The volume per atom of SiGeO4 (Cmmm) versus the biaxial strain in the (001) plane, and where it meets the target

Here the goal is a volume per atom of 8.96 Å³ for SiGeO4 (Cmmm), within 0.02 Å³, and the setting to vary is biaxial strain in the (001) plane. All runs use PBEsol in GPAW 26.7.0. Runs were only possible at -2, -1, 0, +1 and +2 %, so the answer is limited to those points.

The first run, at +1 %, gives 8.83 Å³.

Given that stretching a crystal usually gives it more volume and that the result is too low, +2 % is next. That run returned 8.95 Å³. That matches 8.96 Å³ within tolerance, so the search is done.